Find the thickness of a film with (11-20) faces for which the surface energy of NaBiS2 (R-3m) equals 0.32 J/m², within 0.01 J/m². The calculations use PBEsol and run in GPAW. Calculations are available only at 4, 8, 12 and 16.1 Å.

The first run is at 8 Å. It gives 0.45 J/m². The value exceeds the target. A second point is needed to see the trend. At 4 Å we get 0.32 J/m². This is within the tolerance, so the search ends.